### Search over biaxial strain in the (0001) plane for a chosen mean nearest-neighbour distance of TaNbC2 (P-6m2)

Aim of these runs: find the biaxial strain in the (0001) plane at which the mean nearest-neighbour distance of TaNbC2 (P-6m2) comes to 2.265 Å within 0.001 Å. Method: PW91, program: Quantum ESPRESSO 7.5. My calculations are restricted to -2.4, -1.6, -0.8 and 0 %, so the answer has to come from those runs.

Starting point: 0 %, giving 2.273 Å. The value so far is too high. Since stretching a crystal usually moves its atoms apart, I moved to −1.6 %, which gives 2.258 Å.

A straight line through the last two runs reaches the target at about −0.85 %. The nearest available setting is −0.8 %, which gives 2.265 Å. That is inside the tolerance, and I need no further runs.